## Finding a crystal with a target band gap among crystals of three elements

Among 10 crystals of three elements, we look for a band gap of 1.35 eV, within 0.10 eV, by computing one candidate at a time with PBEsol in SIESTA 5.4.2. The crystal structures come from a prior relaxation with r2SCAN.

We list the known mean atomic mass of the candidates below.

\begin{tabular}{lrr}
\hline
candidate & structure & mean atomic mass (u) \\
\hline
InAuPd2 & P4\_2/mmc & 131 \\
ScNbO4 & Cmmm & 34 \\
Sc3AlN4 & Pm & 27 \\
Ge5SnC6 & Cm & 46 \\
ScGaO3 & P6\_3cm & 33 \\
AlWB & Cmcm & 74 \\
TlSbO3 & R-3 & 75 \\
ZrHfO4 & C2/m & 56 \\
LaPd2Ge2 & I4/mmm & 99 \\
Hf3V2N5 & Immm & 71 \\
\hline
\end{tabular}

The choice of candidates follows a trend seen in earlier results for crystals of three elements. In these, a higher mean atomic mass usually comes with a smaller band gap.

1. We start with InAuPd2 and obtain a band gap of 0.00 eV.
2. Since the result is too low, the next candidate has a lower mean atomic mass. LaPd2Ge2 (99 u) gives 0.00 eV.
3. A lower mean atomic mass should raise the result, so we calculate Hf3V2N5, with 71 u, and find 0.00 eV.
4. The result lies below the target, which points to Ge5SnC6 with its lower mean atomic mass of 46 u. It yields 1.37 eV.

With this result inside the tolerance, the search identifies this crystal and concludes after four runs.